**Target volume per atom for PdPt3Si3Ge (Pm): scan of biaxial strain in the (010) plane**

At which biaxial strain in the (010) plane does the volume per atom of PdPt3Si3Ge (Pm) reach 15.32 Å³ within 0.04 Å³? Determined by calculations with PBE in VASP 6.6.1. The available settings are limited to -3, -1.5, 0, +1.5 and +3 %.

At -1.5 %: 15.48 Å³. It is known that stretching a crystal usually gives it more volume. With the value too high, this favours -3 %, which gives 15.30 Å³. The search is complete after two runs, as this result lies within tolerance. The setting for exactly 15.32 Å³, interpolated between runs, is about -2.83 %.